The task is to find the share of S replaced by O at which the lattice parameter c of KS (P-62m) reaches 5.2000 Å, within 0.0200 Å. We answer it with PBE calculations in VASP 6.6.1. Here the available settings are 0, 33.3, 66.7, 83.3 and 100 %, and results exist for no others.

Starting at 83.3 %, the result is 5.2482 Å. Since the result is too high and a single point gives no direction, a second run at 66.7 % is needed. It yields 5.3552 Å.

That step went the wrong way, so the next run is at 100 %, in the opposite direction, and gives 5.1407 Å. The target of 5.2000 Å lies between the results for 83.3 % and 100 %, which are neighbouring settings, yet neither result is within the tolerance. The closer of the two is 83.3 %, with 5.2482 Å, and a straight line between the two results reaches the target at about 91 %.

Taken together, the runs described so far are these, listed in the order in which they were performed:

| share replaced (%) | c (Å) |
|---|---|
| 83.3 | 5.2482 |
| 66.7 | 5.3552 |
| 100 | 5.1407 |